The target was a mean nearest-neighbour distance of 2.55 Å, within 0.01 Å, for Ni5AuSn6 (R-3), to be reached by choosing the pressure. The calculations were done with PET-OMat-S in UPET. No runs were possible at settings other than 0, 4, 8 and 12 GPa.

The search began at 0 GPa, which gave 2.58 Å. The value so far was too high. Since pressure usually brings the atoms closer together, the next run used 4 GPa, which gave 2.55 Å. The result matched the target of 2.55 Å within the tolerance, and no further runs were made.